## Reaching a target volume per atom in Zn4SeS3 (Amm2) by adjusting the share of S replaced by Te

Using PET-OMAD-S in UPET, we look for the share of S replaced by Te that brings the volume per atom of Zn4SeS3 (Amm2) to 22.931 Å³, with a tolerance of 0.400 Å³. The available settings are limited to 0, 33.3, 66.7 and 100 %.

The first calculation is done at 33.3 %. It comes out at 22.104 Å³. That is too low, and a single run doesn't tell us which way to go, so a second run is made at 0 %. It gives 19.974 Å³. We went in the wrong direction, so we turn around and calculate at 66.7 %. The result is 24.249 Å³. Between the neighbouring settings 33.3 % and 66.7 %, the results bracket the target of 22.931 Å³, but neither lies within the tolerance. So no available setting works here. The nearest is 33.3 %, giving 22.104 Å³, and a straight line between the two results suggests the target would be met at about 46 %.